We look for a crystal with a density of states near the Fermi level of 1.078 states/eV per atom, allowing 0.030 states/eV per atom. There are 13 candidates, all crystals that contain titanium. The calculations use PBEsol in VASP, one candidate at a time. Each candidate has a known mean nearest-neighbour distance from earlier calculations. See the table.

| candidate | structure | mean nearest-neighbour distance (Å) |
|---|---|---|
| HfTiV2N4 | Pmm2 | 2.06 |
| TiGaO3 | R3c | 1.94 |
| ZrTiIr4 | F-43m | 2.72 |
| TiNbIr6 | P-6m2 | 2.71 |
| Hf3TiN4 | P4/mmm | 2.17 |
| TiCoNiSi6 | P3m1 | 2.32 |
| Ti3MoGe2 | P-3m1 | 2.60 |
| LaTiCoAu | Amm2 | 2.48 |
| Ti3Pb2S2 | R-3m | 2.53 |
| TiTa2Nb2N5 | P-6m2 | 2.20 |
| Ti3PdSi4 | Pm | 2.46 |
| YTiO3 | P6_3/mmc | 2.03 |
| TiNb2N3 | Immm | 2.13 |

The rule for crystals that contain titanium is simple. A larger mean nearest-neighbour distance mostly comes with a higher density of states near the Fermi level. So mean nearest-neighbour distance guides the search.

The calculation for Ti3Pb2S2 comes first. It gives a density of states near the Fermi level of 0.799 states/eV per atom.

The value is too low. A larger mean nearest-neighbour distance should help, so we try ZrTiIr4 (2.72 Å). It gives 1.081 states/eV per atom.

This crystal fits. The search stops here.